## On the pressure required for a given electronic permittivity of La2MgS4 (spinel)

The question considered here is which pressure gives La2MgS4 (spinel) an electronic permittivity of 5.665, to within 0.010. It is answered with PBEsol calculations carried out in VASP. The set of settings at which calculations were possible is limited to 0, 1.5, 3 and 4.5 GPa.

The first calculation, at 0 GPa, gives 5.511.

A value that is too low at an extreme setting leaves only one direction open. Accordingly, 1.5 GPa was examined next, and it gave 5.590.

A straight line through the last two results reaches the target at about 2.9 GPa. The nearest available setting is 3 GPa, which gives 5.670.

This lies within the tolerance around the target of 5.665, and the search ends after three runs.